Which biaxial strain in the (111) plane gives AlN (rock salt) a band gap of 4.167 eV, within 0.030 eV? To find out, we ran PBEsol calculations in Quantum ESPRESSO at several settings. The calculations are restricted to the following settings: -2, -1, 0, +1 and +2 %.

At 0 %, the starting point, the result is 4.446 eV.

Because the value lies above the target and the direction is not yet known, we add a run at +1 %. It yields 4.155 eV.

This is within the tolerance of the target, so the search ends here.